# Matching a wanted ionisation energy among films with (110) faces

This report tracks a search among 10 films with (110) faces for an ionisation energy of 8.481 eV within 0.200 eV, using r2SCAN in VASP, one candidate per run. The table lists the band gap of each candidate as obtained in earlier calculations.

| candidate | crystal structure | film | band gap (eV) |
|---|---|---|---|
| CuI(110) | zinc blende | 12.6 Å | 1.987 |
| HgSe(110) | zinc blende | 10.9 Å | 0.530 |
| BSbO4(110) | I4_1/amd | 4.4 Å | 2.028 |
| Cs2YAgF6(110) | Fm-3m | 13.3 Å | 3.064 |
| GaCuTe2(110) | I-42d | 4.2 Å | 1.475 |
| HfSnO4(110) | I4_1md | 9.7 Å | 2.995 |
| SiO2(110) | I-42d | 10.6 Å | 4.368 |
| TlI(110) | CsCl type | 5.9 Å | 2.405 |
| HfNiGe(110) | half-Heusler | 8.2 Å | 0.168 |
| ScN(110) | zinc blende | 10.3 Å | 1.872 |

In earlier results for films with (110) faces, the ionisation energy is mostly higher where the band gap is larger. This is used to pick candidates.

Cs2YAgF6(110) comes first and gives 5.930 eV. Too low. We move to a larger band gap and take SiO2(110) (4.368 eV), which gives 8.449 eV. That matches the target of 8.481 eV, so this crystal is the one sought. The search ends after two runs.